Here the longitudinal speed of sound of CdTe (zinc blende) should come out at 2.4 km/s, within 0.1 km/s. The unknown is the share of Te replaced by S. We search for it with CHGNet 0.3.0+D3(BJ) runs in the chgnet package. Only a fixed set of settings is allowed: 0, 25, 75 and 100 %.

To begin, we take 25 %. This yields 3.1 km/s. That is too high. A second point is needed to see the trend. At 100 % the value is 4.3 km/s. The last step was in the wrong direction. We try 0 % instead, on the other side, which gives 2.4 km/s. That lies within the tolerance. The search is complete after three runs.